# Screening crystals that contain lutetium for a target band gap

Task: among 8 crystals that contain lutetium, locate one whose band gap lies within 0.20 eV of 1.42 eV. Each candidate gets its own r2SCAN calculation in VASP.

Earlier calculations supply the mean nearest-neighbour distance of the candidates. They appear in the following table.

\begin{tabular}{lrr}
\hline
candidate & structure & mean nearest-neighbour distance (Å) \\
\hline
LuScO3 & R-3c & 2.0206 \\
LuAlAu & half-Heusler & 2.8036 \\
Lu2MgAl & Heusler & 3.1022 \\
LuB2 & P6/mmm & 2.1235 \\
LuYCl2F4 & I4/mmm & 2.2512 \\
LaLuYAlO6 & R3 & 2.0548 \\
LuAl2InAs4 & P4/mmm & 2.7420 \\
LuTlS2 & R-3m & 2.8299 \\
\hline
\end{tabular}

Earlier results for crystals that contain lutetium show that those with a larger mean nearest-neighbour distance mostly have a smaller band gap. This guides the choice of candidates. We begin the search at Lu2MgAl, which yields 0.00 eV. We need a higher value and turn to LuTlS2, with a smaller mean nearest-neighbour distance of 2.8299 Å. It returns 1.46 eV. The result meets the target of 1.42 eV, so this crystal is the answer.